For MoSi2 (I4/mmm), the biaxial strain in the (001) plane giving a basal-plane product of resistivity and mean free path of 53.35 ×10⁻¹⁶ Ω m², to within 0.90 ×10⁻¹⁶ Ω m², was sought through a series of calculations with PBEsol in GPAW 26.7.0. The runs were restricted to the following settings: -2.4, -1.2, 0, +1.2 and +2.4 %.

A first calculation at +2.4 % yielded 65.74 ×10⁻¹⁶ Ω m². The value from the first run was too high, and that run had already used a setting at the limit of the range. This left settings on one side only. The run with 0 % gave 58.60 ×10⁻¹⁶ Ω m². The direction was right but the step too short, and a run further on, at −1.2 %, followed, giving 53.91 ×10⁻¹⁶ Ω m². This lay within the tolerance, and no further settings were tried.

The table below gives every run described above, in the order of execution.

| strain (%) | basal-plane product of resistivity and mean free path (×10⁻¹⁶ Ω m²) |
|---|---|
| 2.4 | 65.74 |
| 0 | 58.60 |
| −1.2 | 53.91 |